To find which of 11 crystals of 5 elements reaches a formation energy of −2.514 eV/atom (within 0.100 eV/atom), I calculated candidates one after the other using SevenNet-l3i5 in SevenNet 0.13.0.

From calculations done before, the volume per atom of each candidate is as follows:

\begin{tabular}{lrr}
\hline
candidate & structure & volume per atom (Å³) \\
\hline
CaTi2PbSO5 & Amm2 & 15.153 \\
BaZrSnPbO6 & Pmm2 & 14.902 \\
BaSrCa2Nb4O12 & I4mm & 13.765 \\
Mg2Zn2SiGeO8 & Imm2 & 10.251 \\
ScZn2Al2InO8 & Pm & 11.378 \\
K4NbVAg2S8 & F222 & 28.155 \\
Al4In4SbAs3P4 & Cm & 25.702 \\
SrHfTiPbO6 & Pmm2 & 13.636 \\
BaSrZrHfO6 & Cm & 14.645 \\
ZnCdHg4Te3Se3 & Cm & 32.467 \\
KSrCO3F & P-6m2 & 16.731 \\
\hline
\end{tabular}

Earlier results for crystals of 5 elements show that those with a larger volume per atom mostly have a higher formation energy as well, so I used that to guide the choice. SrHfTiPbO6 came first and gave −2.843 eV/atom. The value was below the target. Going to a larger volume per atom meant KSrCO3F, at 16.731 Å³, which gave −2.458 eV/atom. Since this is within the tolerance, this crystal is the answer, found after two runs.